At which biaxial strain in the (0001) plane does Ta2NbW2C5 (R-3m) have a mean nearest-neighbour distance of 2.1656 Å? We accept a deviation of 0.0030 Å. The calculations use PBEsol in VASP. Only the settings -3, -1.5, 0, +1.5 and +3 % can be used for the runs.

At 0 %, the first run gives 2.1895 Å. The value so far is too high. Since stretching a crystal usually moves its atoms apart, we move to -3 %. It gives 2.1650 Å.

This lies within the tolerance. The search took two runs. Between the runs, interpolation gives exactly 2.1656 Å at about -2.93 %.